Goal for ZrSiO4 (I4_1/amd): find the biaxial strain in the (110) plane that gives a density of 4.60 g/cm³, to within 0.01 g/cm³. Runs are done in the unnamed code at the PBEsol level. Calculations are limited to 0, +1.5, +3 and +4.5 %.

At +4.5 % the result is 4.50 g/cm³. Stretching a crystal usually lowers its density. With the value too low, that points to +1.5 % as the next setting. Result: 4.60 g/cm³. That is within the tolerance of the target, so the search stops here.